## Search for the biaxial strain in the (001) plane that gives ZrAl2O5 (Cmcm) the wanted minimum direct gap

Here the question is at what biaxial strain in the (001) plane the minimum direct gap of ZrAl2O5 (Cmcm) comes to 5.51 eV within 0.01 eV, and it is answered by LAK calculations run in VASP. All crystal structures were relaxed beforehand with r2SCAN. At 0, +1, +2 and +3 %, and at no other setting, runs could be performed.

Starting at 0 %, the calculation yields 5.55 eV. At the outermost setting the value already exceeded the target, which leaves settings on one side only. Of these, +1 % is run next, with a result of 5.51 eV. With this value inside the tolerance, the search is complete.